For 12 crystals of space group P-6m2, the task is to find one whose Young's modulus equals 26 GPa within 6 GPa, by calculating the Young's modulus of single candidates in SevenNet with SevenNet-0. Earlier calculations provide the volume per atom for every candidate, as shown below.

| candidate | volume per atom (Å³) |
|---|---|
| Ti4TeSe3 | 18.17 |
| Nb3MoN4 | 10.81 |
| Hf4AlGaC2 | 16.78 |
| InCu2Sb | 19.33 |
| Ta2CO | 11.28 |
| NaCuHg | 21.36 |
| Co2CuAg | 13.18 |
| YAlNi4 | 14.23 |
| TiNbN2 | 10.49 |
| LaCeCu2Sn2 | 24.11 |
| In2CdSnO6 | 14.24 |
| NbCo6Mo | 11.85 |

The choice of candidates is guided by earlier results for crystals of space group P-6m2, in which a larger volume per atom mostly goes with a lower Young's modulus. A first calculation for YAlNi4 gave a Young's modulus of 157 GPa. To bring the value down, the search moved to a larger volume per atom: NaCuHg, with 21.36 Å³, gave 27 GPa. The target of 26 GPa is thereby met within the tolerance, and this crystal is identified as the one sought.